### The strain along [001] under uniaxial stress at which ScTaPb2O6 (Pmm2) reaches a chosen density

We look for the strain along [001] under uniaxial stress that brings the density of ScTaPb2O6 (Pmm2) to 8.567 g/cm³, allowing a deviation of 0.009 g/cm³. The runs are PBE calculations carried out in VASP. Calculations are available only at -2, -1, 0, +1 and +2 %, so the answer has to be chosen from among these settings.

Starting at 0 %, the result is 8.614 g/cm³.

The result up to now is too high. It is known that stretching a crystal usually lowers its density, so the setting should be changed in that sense, and we therefore try +2 %, obtaining 8.526 g/cm³.

A straight line through the last two runs reaches the target at about +1.1 %. The nearest available setting is +1 %, which gives 8.570 g/cm³.

With this result inside the tolerance, the search is finished.